Using GPAW with PW91, we calculate the density of 9 crystals of the Cu3Au type, one at a time, looking for a value of 12.29 g/cm³ within 0.30 g/cm³.

The mean atomic mass needs no calculation, as it is known for all candidates. It is shown in the table below.

| candidate | mean atomic mass (u) |
|---|---|
| Ca3Ag | 57.03 |
| FeNi3 | 57.98 |
| LuAl3 | 63.98 |
| FePd3 | 93.78 |
| Al3Rh | 45.96 |
| YPb3 | 177.63 |
| MnNi3 | 57.75 |
| Ag3Pt | 129.67 |
| FePt3 | 160.27 |

Among crystals of the Cu3Au type, a higher mean atomic mass has mostly gone with a higher density in earlier results. This helps us decide which candidate to try.

For FePt3, the first candidate, the calculated density is 17.75 g/cm³. To bring the value down, we pick a crystal with a lower mean atomic mass: FePd3, at 93.78 u. This gives 10.57 g/cm³. Too low. A higher mean atomic mass should help, so Ag3Pt is next, with a mean atomic mass of 129.67 u. It gives 12.60 g/cm³. After three runs, the search stops without a match. Judging by the results so far and the rule that guided the search, the crystal we want should have a mean atomic mass between 93.78 u and 129.67 u, but none of the untried candidates falls in that range. The closest result was that of Ag3Pt, at 12.60 g/cm³.